# Biaxial strain in the (100) plane needed for a chosen volume per atom in AgGaS2 (I-42d)

At which biaxial strain in the (100) plane does the volume per atom of AgGaS2 (I-42d) reach 21.80 Å³, within 0.02 Å³? Calculations with r2SCAN in VASP 6.6.1 are used to find out. The available settings are limited to 0, +1.2, +2.4 and +3.6 %.

The first run, at 0 %, gives 21.49 Å³. So far the result is too low, and stretching a crystal usually gives it more volume. That points to +1.2 %, and the run there gives 21.65 Å³. A linear estimate from the last two runs points to about +2.3 %. The closest setting we can use is +2.4 %, and it gives 21.81 Å³. This is close enough to 21.80 Å³, and the search ends.

The table that follows gathers the runs described above, listed in the order they were made.

| strain (%) | volume per atom (Å³) |
|---|---|
| 0 | 21.49 |
| 1.2 | 21.65 |
| 2.4 | 21.81 |